### Crystal selection by transverse speed of sound among crystals of three elements

Objective: identify which of 9 crystals of three elements has a transverse speed of sound of 6.183 km/s, within 0.200 km/s. The transverse speed of sound is calculated for one candidate at a time with r2SCAN in VASP 6.6.1. Table: volume per atom of each candidate, taken from earlier calculations.

| candidate | volume per atom (Å³) |
|---|---|
| Sc3AlN4 (R-3m) | 10.66 |
| CsNbO3 (cubic perovskite) | 14.02 |
| BaPbO3 (Imma) | 15.85 |
| Si3GeC4 (P-43m) | 10.74 |
| Cd2SeS (P-4m2) | 27.18 |
| MgCd2Te3 (P6_3mc) | 34.77 |
| Al4P3N (P-43m) | 17.37 |
| MgCdSe2 (R3m) | 27.52 |
| KTlCl2 (P-3m1) | 32.13 |

For crystals of three elements, earlier results indicate that volume per atom and transverse speed of sound mostly move in opposite directions: a larger volume per atom goes with a lower transverse speed of sound. This relation is used to select candidates.

The first candidate is MgCdSe2. Its transverse speed of sound is 1.923 km/s.

Since the value falls short of the target, the search moves to a smaller volume per atom. Sc3AlN4, at 10.66 Å³, gives 6.102 km/s.

The result agrees with the target of 6.183 km/s within the tolerance. This crystal is therefore the one sought, found after two runs.